At which strain along the line at right angles to a shortest lattice vector under uniaxial stress does the minimum direct gap of AlCuTe2 (single layer) reach 0.84 eV, to within 0.03 eV? Calculations with optB88-vdW in CP2K answer the question. The available runs cover 0, +1.5, +3 and +6 % and nothing in between.

At 0 %, the first calculation yields 0.99 eV. An extreme setting was tried first, and the result was too high. The settings on the far side of it do not exist, so the search turns to +3 %. This run gives 0.68 eV.

A straight line through the last two runs reaches the target at about +1.5 %. The nearest available setting is +1.5 %, which gives 0.84 eV. This result falls inside the tolerance, and the search stops here.